Biaxial strain in the (111) plane as a control on the density of ScSe (rock salt)

This search targets a density of 5.262 g/cm³, within 0.010 g/cm³, for ScSe (rock salt). The variable is the biaxial strain in the (111) plane, and WC calculations in GPAW 26.7.0 supply each value. We restrict the runs to -4.5, -3, -1.5 and 0 %, and no intermediate settings are computed.

A first run at -4.5 % returns 5.411 g/cm³.

The current result is too high, and stretching a crystal usually lowers its density. The next run therefore uses -3 % and yields 5.344 g/cm³.

From the last two runs, a linear estimate gives about -1.2 %. The nearest setting we can use is -1.5 %, which yields 5.286 g/cm³.

We continue in the same direction to 0 %, since the last step did not go far enough. It gives 5.226 g/cm³.

The search ends without a match. Settings -1.5 % and 0 % bracket the target of 5.262 g/cm³, yet both miss it by more than the tolerance. The nearer result belongs to -1.5 %, at 5.286 g/cm³, and a straight line through the two results crosses the target at about -0.9 %.

The table below lists every run described above, in the order in which it was made.

\begin{tabular}{lr}
\hline
strain (\%) & density (g/cm³) \\
\hline
-4.5 & 5.411 \\
-3 & 5.344 \\
-1.5 & 5.286 \\
0 & 5.226 \\
\hline
\end{tabular}